The target is a band gap of 1.6 eV within 0.1 eV. Candidates are 11 crystals that contain gallium, calculated successively with PBEsol in VASP. For guidance, the mean atomic mass of each candidate is listed:

```
candidate           mean atomic mass (u)
ScGaCu2O4 (P-31m)                  38.22
GaCuO2 (P3m1)                      41.32
SrLaGaO4 (I4mm)                    51.46
Al8Ga2SbAs5P4 (C2)                 48.78
GaInHgTe4 (Aem2)                  127.93
GaAuTe2 (R-3m)                    130.47
GaMo4S8 (F-43m)                    54.62
Ga2In4As5P (C2)                    83.69
ScAl2GaN4 (P-42m)                  28.08
GaTlTeSe (Fmmm)                   120.17
GaB3SbN3 (R3m)                     33.24
```

Guided by earlier results, in which crystals that contain gallium with a higher mean atomic mass mostly show a smaller band gap, the search proceeds accordingly.

For GaInHgTe4, the first candidate, the band gap is 0.2 eV. This is too low, so a crystal with a lower mean atomic mass follows: Ga2In4As5P (83.69 u), giving 0.0 eV. Contrary to the rule of thumb, Ga2In4As5P moved the result away from the target. The mean atomic mass alone does not decide, and the search goes on. To raise the result, the next candidate has a lower mean atomic mass: ScGaCu2O4 at 38.22 u, yielding 1.6 eV. The search stops here: this is the crystal sought.